## Search over biaxial strain in the (001) plane for a target minimum direct gap of Si2Ge3SnN8 (Pm)

Which biaxial strain in the (001) plane gives Si2Ge3SnN8 (Pm) a minimum direct gap of 3.367 eV within 0.010 eV? Calculations with HSE06@PBE in GPAW 26.7.0 answer this. Structure relaxation had been done beforehand with PBEsol. Calculations are available only at 0, +1, +2 and +3 %.

A first calculation at 0 % returns 3.621 eV. Too high a value from the first run, made at the outermost setting, leaves one side to search. Running +1 % next yields 3.558 eV. The direction is right, so the search continues further, to +3 %, and obtains 3.363 eV. The tolerance is met, and the search concludes.